### Screening crystals that contain sulfur for a target minimum direct gap

Target: a minimum direct gap of 2.35 eV, within 0.10 eV, among 11 crystals that contain sulfur. Each candidate is calculated with HSE06@PBE in GPAW, one after the other. These calculations start from structures relaxed with another method, PBEsol.

The mean atomic mass of each candidate is already known and is listed below.

| candidate | mean atomic mass (u) |
|---|---|
| ZrHf3S8 (Amm2) | 73.60 |
| Y2SO2 (P-3m1) | 48.37 |
| KNbS2 (P6_3/mmc) | 49.03 |
| Ge6Te3Se2S (C2/m) | 84.05 |
| Mg2Pb3SeS4 (Imm2) | 87.74 |
| Cd6TeSe2S3 (Cm) | 88.02 |
| MgS (wurtzite) | 28.18 |
| CdHgS2 (Cm) | 94.28 |
| Mg4Ta2S9 (P-3c1) | 49.84 |
| GePbTeS (R3m) | 109.87 |
| Zn5SeS4 (Cm) | 53.41 |

The choice of candidate follows a trend from earlier results for crystals that contain sulfur: where the mean atomic mass is higher, the minimum direct gap is mostly smaller. For CdHgS2, the first candidate, the result is 1.17 eV. To raise the result, the search moves to a lower mean atomic mass, choosing ZrHf3S8 (73.60 u). Its result is 1.76 eV. Drawing a straight line through the last two results places the target near a mean atomic mass of 52.92 u. Next is Zn5SeS4 (53.41 u), which gives 3.03 eV. Result of the search: no match. Over three runs, the computed values together with the search rule have placed the expected mean atomic mass between 53.41 u and 73.60 u, and no untried candidate is in that range. The closest value obtained is 1.76 eV for ZrHf3S8.